Calculations with VASP at the r2SCAN+D3(BJ) level are used to find the shear strain between [1-100] and [0001] at which TiSn2Se2S4 (P3m1) has a mean nearest-neighbour distance of 2.5416 Å ± 0.0007 Å. The permitted settings are 0, +2.25, +4.5 and +6.75 %. No other values can be requested.

Starting value: 2.5519 Å at 0 %. +2.25 % is run second. The first run used an extreme setting and gave too high a value, which leaves only settings on one side. The value for +2.25 % is 2.5480 Å.

The last two runs, joined by a straight line, give an estimate of +5.9 %. At +6.75 %, the nearest setting available, the result is 2.5401 Å. Between +2.25 % and +6.75 % lies the target. The intermediate setting +4.5 % gives 2.5438 Å. Between +4.5 % and +6.75 %, which are neighbours in the set of settings, the result crosses 2.5416 Å without coming within the tolerance. Closest: +6.75 %, 2.5401 Å. Estimated position of 2.5416 Å by linear interpolation: about +5.8 %.